**The electronic permittivity of MoS2 (P6_3/mmc) as a function of strain along [1-100] under uniaxial stress, and where it meets the target**

The aim here is an electronic permittivity of 12.91 for MoS2 (P6_3/mmc), accurate to 0.01, and the setting to vary is the strain along [1-100] under uniaxial stress. All runs use PBE+D3(BJ) in the unnamed code. We should keep in mind that runs can only be made at the following settings: 0, +0.75, +1.5 and +2.25 %.

At 0 %, the starting point, the result is 12.75.

The first run used a setting at one end of the available range, and its value came out too low. Only settings on one side remain, so the next run uses +0.75 %. It gives 12.79.

We are closer, though not yet there. Continuing to +1.5 %, we find 12.84.

A linear estimate from the last two runs puts the target at roughly +2.55 %. The nearest setting is +2.25 %, which gives 12.91.

The result is close enough to the target of 12.91, and no further runs are needed.

The table below lists every run described above, in the order in which they were made.

| strain (%) | electronic relative permittivity |
|---|---|
| 0 | 12.75 |
| 0.75 | 12.79 |
| 1.5 | 12.84 |
| 2.25 | 12.91 |